The question is at which pressure the lattice parameter b of Ti6TaVC4 (Cm) reaches 5.9841 Å, within 0.0070 Å. Calculations with PBE in the unnamed plane-wave code answer it. Each run must use one of the settings 0, 3, 6 and 9 GPa.

Starting at 0 GPa gives a value of 6.0445 Å. It is known that pressure usually shortens the lattice parameters. The value reached so far is too high. The next run therefore uses 6 GPa. Its result is 5.9706 Å. The results at 0 GPa and 6 GPa bracket the target. A run at 3 GPa lies between them. Its value is 6.0050 Å. Between 3 GPa and 6 GPa there is no further setting. Their results enclose the target of 5.9841 Å. Each misses the tolerance. The best available result is 5.9706 Å, from 6 GPa. Interpolating linearly gives about 4.8 GPa for the target.